Finding the pressure at which HfTi2MoN4 (P3m1) reaches a target change in volume per atom

For HfTi2MoN4 (P3m1), the pressure is sought at which the change in volume per atom comes to -1.993 %, with a tolerance of 0.080 %. Each run is a PBE calculation in VASP 6.6.1. Calculations are available only at 1.5, 3, 4.5 and 6 GPa.

The search starts at 3 GPa, where the result is -1.055 %. A value above the target after one run leaves the direction open, so the next run is placed at 1.5 GPa. The result is -0.537 %. A straight line through the last two runs reaches the target at about 5.7 GPa. The nearest available setting is 6 GPa, which gives -2.043 %. This satisfies the tolerance around the target -1.993 %, and the search concludes after three runs.